### Target volume per atom for CaAl2 (cubic Laves) and the biaxial strain in the (001) plane that gets there

Runs with LDA in SIESTA 5.4.2 are used to pin down the biaxial strain in the (001) plane at which the volume per atom of CaAl2 (cubic Laves) equals 21.0 Å³, to within 0.1 Å³. For reference, the available settings are 0, +1, +2 and +3 %, and no others.

First run at 0 %: 20.1 Å³. +1 % was chosen next because stretching a crystal usually gives it more volume and the last value was too low. It comes out at 20.4 Å³. Drawing a straight line through the last two points puts the target near +3.0 %. We run the nearest available setting, +3 %, and get 21.0 Å³. That is within the tolerance of the target, so the search stops here after three runs.

Table of runs below, listed in the order they were carried out.

```
strain (%)  volume per atom (Å³)
0                           20.1
1                           20.4
3                           21.0
```